## Locating the share of S replaced by Se at which WMoTe2S2 (single layer) attains a prescribed mean nearest-neighbour distance

The question here is at which share of S replaced by Se the mean nearest-neighbour distance of WMoTe2S2 (single layer) reaches 2.520 Å, within 0.003 Å, and calculations with r2SCAN in VASP are used to answer it. Runs are possible at no settings other than 0, 25, 50, 75 and 100 %, so the question can be answered only to within the spacing of this set.

The search opens with a run at 25 %, which gives 2.526 Å.

Being too high, this calls for a change of setting, but its direction cannot be told from one run. A second run at 75 % gives 2.556 Å.

Going the other way, since the last step led away from the target, we try 0 % and obtain 2.518 Å.

The value is within the tolerance, so the search stops at this point.

An interpolation between the runs places the point of exactly 2.520 Å at about 6.3 %.